# Adjusting biaxial strain in the (0001) plane to reach a specified mean nearest-neighbour distance in Ga2AsP (P3m1)

Which biaxial strain in the (0001) plane gives Ga2AsP (P3m1) a mean nearest-neighbour distance of 2.4010 Å, to within 0.0010 Å? This is determined by calculations with PET-MAD-S 1.6 in UPET. No settings other than 0, +1.5, +3 and +4.5 % can be run.

The first run, at 0 %, gives 2.3884 Å. The current value is too low. Since stretching a crystal usually moves its atoms apart, the next run uses +1.5 %, which gives 2.4016 Å. That meets the target of 2.4010 Å. Search complete.